Among 13 crystals of space group P2/m, one with a transverse speed of sound of 2.368 km/s (tolerance 0.100 km/s) is sought. Candidates are calculated one after the other with PBEsol in VASP 6.6.1.

The table below gives the volume per atom of the candidates, as obtained in earlier calculations.

```json
[
  {"candidate": "Na4MgCdCl8", "volume per atom (Å³)": 22.5},
  {"candidate": "YScAlInN4", "volume per atom (Å³)": 11.6},
  {"candidate": "CaY2Se4", "volume per atom (Å³)": 27.4},
  {"candidate": "YSc2GaN4", "volume per atom (Å³)": 11.7},
  {"candidate": "Hf2GeSnO8", "volume per atom (Å³)": 11.6},
  {"candidate": "Sc2InBN4", "volume per atom (Å³)": 12.7},
  {"candidate": "ScAg2BiS4", "volume per atom (Å³)": 20.0},
  {"candidate": "TaWMo2", "volume per atom (Å³)": 15.9},
  {"candidate": "ScAg2SbS4", "volume per atom (Å³)": 19.4},
  {"candidate": "Y3Sc2InN6", "volume per atom (Å³)": 13.0},
  {"candidate": "YScIn2N4", "volume per atom (Å³)": 12.6},
  {"candidate": "TiMo3", "volume per atom (Å³)": 15.3},
  {"candidate": "ScAlIn2N4", "volume per atom (Å³)": 11.2}
]
```

In earlier results for crystals of space group P2/m, crystals with a larger volume per atom were mostly found to have a lower transverse speed of sound. This is taken into account when selecting the next candidate.

1. A first calculation, for Sc2InBN4, yields 3.664 km/s.
2. Since the value is too high, the next candidate is ScAg2BiS4, with a larger volume per atom of 20.0 Å³. Its result is 1.746 km/s.
3. A straight line through the last two results places the target at a volume per atom of about 17.6 Å³. The closest remaining candidate is TaWMo2 (15.9 Å³), which gives 2.913 km/s.
4. From a linear estimate through the last two results, the target lies near a volume per atom of 17.8 Å³. The closest remaining candidate is ScAg2SbS4, at 19.4 Å³, which gives 1.976 km/s.

Taken together, the results and the search rule indicate that the wanted crystal should have a volume per atom in the range from 15.9 Å³ to 19.4 Å³. None of the untried candidates has a volume per atom in this range, so the search stops here. Of all crystals computed, ScAg2SbS4 came closest, with 1.976 km/s.